# Selection of a crystal with a given elastic constant C44 from a set of crystals with the Heusler structure

Which of 14 crystals with the Heusler structure has an elastic constant C44 of 74.2 GPa, to within 5.0 GPa, is determined by calculating one candidate after another with MACE-MPA-0 in MACE 0.3.16. The following table lists the volume per atom of the candidates as determined in earlier calculations.

```
candidate  volume per atom (Å³)
Li2LaIn                   22.16
VRuGe2                    14.19
GaCoCu2                   12.31
Mg2MnIn                   19.98
Ag2AuSn                   19.57
TiCo2Sn                   13.88
Li2LaGa                   20.28
AlRu2W                    14.24
Ca2LiIn                   29.24
Li2LaAl                   21.03
HfBe2Co                   12.01
AgAuPb2                   24.60
LiTaRu2                   14.38
CrBe2Co                    9.45
```

Among crystals with the Heusler structure, earlier results indicate that the elastic constant C44 is mostly lower where the volume per atom is larger. This trend was used in selecting candidates.

The calculation for Ca2LiIn, chosen as the first candidate, gives 25.1 GPa. As the value falls short of the target, a candidate with a smaller volume per atom is chosen, namely Li2LaIn (22.16 Å³), which yields 36.5 GPa. Since the value is too low, the search moves to a smaller volume per atom. For Ag2AuSn, with 19.57 Å³, 27.0 GPa is obtained. Against the expected tendency, Ag2AuSn gives a value further from the target, so the volume per atom cannot be the sole criterion. Further calculations are performed. A crystal with a smaller volume per atom is required because the result lies below the target. TiCo2Sn, with a volume per atom of 13.88 Å³, is calculated next and gives 92.8 GPa. Based on a straight line through the last two values, the target lies at a volume per atom of approximately 15.49 Å³. The closest candidate not yet calculated is LiTaRu2, at 14.38 Å³, and its result is 71.0 GPa. This crystal is thus the one sought, and no further candidates were calculated. In total, five runs were made.